**Finding the strain along [100] under uniaxial stress at which AlGaPN (Pmm2) reaches a target mean nearest-neighbour distance**

I looked for the strain along [100] under uniaxial stress that brings the mean nearest-neighbour distance of AlGaPN (Pmm2) to 2.0851 Å, within 0.0006 Å, using PBE in VASP and trying one setting after another. Runs are possible only at -1, -0.5, 0, +0.5 and +1 %, so that is the set of settings to choose from.

The first run, at 0 %, gave 2.0838 Å. The value so far was too low, and since stretching a crystal usually moves its atoms apart, the next setting had to lie on the side that corrects this. I chose +1 %, which gave 2.0894 Å. Because the target falls between the values at 0 % and +1 %, the obvious next setting was +0.5 %, which gave 2.0866 Å. No setting reached the target in the end. 0 % and +0.5 % are neighbours among the available settings, and 2.0851 Å lies between their results, yet neither result falls within the tolerance. The closer of the two is 0 %, with 2.0838 Å, and a straight line between them reaches the target at about +0.23 %.